Among 9 crystals of space group Cmm2 that contain silicon, the search looks for one with a formation energy of −0.577 eV/atom (within 0.100 eV/atom). Each candidate is calculated separately with MACE-MPA-0 in MACE. Earlier calculations give the volume per atom for every candidate, as shown in the following table.

| candidate | volume per atom (Å³) |
|---|---|
| Hf2TiSiO8 | 10.90 |
| HfSiSn2O8 | 11.30 |
| Hf2SiGeO8 | 10.60 |
| ZrCo3Ni3Si6 | 12.10 |
| TiSiSn2O8 | 10.81 |
| ZrCoNi5Si6 | 12.18 |
| Zr2TiSiO8 | 11.17 |
| ZrSiSn2O8 | 11.50 |
| Li4Mg2SiSn | 17.64 |

Among crystals of space group Cmm2 that contain silicon, earlier results suggest that a larger volume per atom mostly goes with a higher formation energy. The search uses this to choose the next candidate. Li4Mg2SiSn is calculated first, with a result of −0.296 eV/atom. Too high, so the next choice is ZrCoNi5Si6, whose volume per atom is smaller (12.18 Å³). The result is −0.582 eV/atom. With this result the search is complete. It took two runs in total.